The task is to find which of 12 crystals of space group P4mm has a longitudinal speed of sound of 6.794 km/s, within 0.070 km/s. Single-candidate runs with SevenNet-l3i5 in SevenNet are used. For each candidate, the volume per atom from earlier calculations is as follows.

| candidate | volume per atom (Å³) |
|---|---|
| ZrTiNb2N4 | 11.0 |
| CeYCu4Si2Ge2 | 16.7 |
| AlGaCoPd | 13.4 |
| Sr2Li2SeSF2 | 18.7 |
| CaTaNO2 | 13.5 |
| Al3NiPtRu | 13.5 |
| SrTaNO2 | 13.7 |
| SmB5C | 9.7 |
| WSeO6 | 13.6 |
| BaTaNO2 | 14.5 |
| NbCr2MoN2 | 11.2 |
| Al3NiRhRu | 13.2 |

The selection uses a trend seen in earlier results for crystals of space group P4mm: a larger volume per atom mostly comes with a lower longitudinal speed of sound. Run 1: WSeO6, longitudinal speed of sound 5.314 km/s. The result is too low. SmB5C, with a smaller volume per atom of 9.7 Å³, follows and gives 6.808 km/s. With 6.808 km/s, SmB5C lies within the tolerance. The search ends after two runs.